Using PBEsol in VASP 6.6.1, we searched for the strain along [0001] under uniaxial stress giving a volume per atom of 10.31 Å³ for Si3N4 (P6_3/m), to within 0.01 Å³. The available runs covered -2.4, -1.6, -0.8 and 0 % and no other settings.

A first run at 0 % gave 10.48 Å³. The result so far was too high. It is known that stretching a crystal usually gives it more volume, so -0.8 % was chosen next and gave 10.42 Å³. Following a straight line through the previous two runs to about -2.27 %, we ran at the nearest setting, -2.4 %, and obtained 10.31 Å³. The value was within the tolerance, which ended the search.